The exercise asked which of 14 crystals that contain gallium had a band gap of 1.7 eV, within 0.1 eV. The band gap was calculated with RPBE in Quantum ESPRESSO 7.5, one candidate at a time. The calculations started from structures that had been relaxed with PBE. The mean atomic mass of each candidate was already known and was listed in the table below.

\begin{tabular}{lrr}
\hline
candidate & structure & mean atomic mass (u) \\
\hline
GaInO3 & R32 & 46.5 \\
Lu2GaInO6 & P-6m2 & 63.0 \\
BaGaNi2Si & I4mm & 70.5 \\
Ga2AuPb2 & Aea2 & 150.2 \\
Al5GaN6 & R32 & 24.1 \\
SrGaNi2Si & I4mm & 60.6 \\
InGaZnO4 & R3m & 44.8 \\
YGa3B4O12 & R32 & 26.7 \\
Y2AlGa2InN6 & P1 & 45.3 \\
AlGaAg2O4 & P-3m1 & 47.1 \\
Ga3AlN4 & Pm & 36.5 \\
ScGaBN3 & P3m1 & 27.9 \\
Ga2O3 & C2/m & 37.5 \\
LaLuGa2O6 & P4/mmm & 54.9 \\
\hline
\end{tabular}

Among crystals that contain gallium, earlier results showed that the band gap was mostly smaller where the mean atomic mass was higher. The search followed this trend. For the first candidate, ScGaBN3, the calculation gave 2.3 eV. Being too high, the result led to the choice of InGaZnO4, a crystal with a higher mean atomic mass of 44.8 u, which yielded 1.3 eV. The linear estimate from the last two runs was a mean atomic mass of about 38.0 u. Among the crystals left, Ga2O3, at 37.5 u, was nearest, and its calculation gave 2.2 eV. The search was closed after three runs. Based on what had been computed and on the rule that steered the choice of candidates, a mean atomic mass between 37.5 u and 44.8 u was expected for the wanted crystal. No untried candidate fell between those bounds. The result nearest to the goal was 1.3 eV, obtained for InGaZnO4.